For La (hcp), we search for the pressure that gives a basal-plane Drude plasma energy of 4.8 eV within 0.1 eV. The runs use r2SCAN in VASP. Calculations are available only at 0, 2, 4 and 8 GPa.

We start at 0 GPa. This gives 4.6 eV.

The search began at an end of the available settings. That result falls short of the target. The next candidate is 4 GPa, on the only side left. It yields 5.3 eV.

Drawing a straight line through the last two results points to about 1.1 GPa. At the nearest setting, 2 GPa, the result is 4.8 eV.

This value is close enough to 4.8 eV. The search is complete after three runs.

The runs are summarized below in the order performed.

```
pressure (GPa)  basal-plane Drude plasma energy (eV)
0                                                4.6
4                                                5.3
2                                                4.8
```